## Zn4TeSe2S (P3m1): density against biaxial strain in the (0001) plane

Calculations with Stillinger-Weber in LAMMPS 22 Jul 2025 are used to find a suitable biaxial strain in the (0001) plane for Zn4TeSe2S (P3m1). The target is a density of 5.022 g/cm³. The tolerance is 0.010 g/cm³. Only the settings -2, -1, 0, +1 and +2 % are available for runs.

The first run is at 0 %. It gives 5.074 g/cm³.

The current value is too high. It is known that stretching a crystal usually lowers its density. The search therefore moves to +1 %, which gives 5.016 g/cm³. The result is close enough to the target. The search finishes after two runs.